**Tuning the band gap of Ga4TeSeS2 (single layer) by strain along a shortest lattice vector under uniaxial stress**

For Ga4TeSeS2 (single layer), the strain along a shortest lattice vector under uniaxial stress is sought that gives a band gap of 1.420 eV, with a tolerance of 0.006 eV. All runs use PBEsol in GPAW. The available settings are limited to -1.5, -0.75, 0, +0.75 and +1.5 %, and each run uses one of these.

An initial run at +1.5 % returns 1.548 eV.

The first run used an end setting of the range and its result was too high, so only settings on one side remain. The next is +0.75 %, which gives 1.530 eV.

The step went in the right direction but not far enough, so the next run is at -0.75 %, further on. It gives 1.478 eV.

Right direction, insufficient step. Next run at -1.5 %: 1.420 eV.

At -1.5 %, with 1.420 eV, the target is met. The search took four runs.